This search determines the pressure that brings the mean nearest-neighbour distance of InSi (I-4m2) to 2.7730 Å, within 0.0010 Å. Calculations use PET-OMat-S and are performed in UPET 0.3.1. Runs are available only at the following settings: 0, 0.5, 1, 1.5 and 2 GPa.

The first run is made at 0 GPa and gives 2.7898 Å. The current result is too high. It is known that pressure usually brings the atoms closer together. Accordingly, 1 GPa is chosen next. Result: 2.7795 Å. A straight line through the last two runs reaches the target at about 1.63 GPa. The nearest available setting is 1.5 GPa, which gives 2.7733 Å. This is within the tolerance, and the search ends.

Runs, in chronological order:

```
pressure (GPa),mean nearest-neighbour distance (Å)
0,2.7898
1,2.7795
1.5,2.7733
```